Sought: the pressure that brings the mean nearest-neighbour distance of Cs2TeI6 (Fm-3m) to 3.1971 Å, within 0.0030 Å. Each run uses r2SCAN in GPAW 26.7.0. Only the settings 0, 0.5, 1, 1.5 and 2 GPa are available for calculation, and no values in between can be run.

First, 1.5 GPa: the run gives 3.1813 Å. It is known that pressure usually brings the atoms closer together. Because the current value is too low, the next run used 1 GPa and obtained 3.1965 Å. That result is within the tolerance, and the search stops after two runs.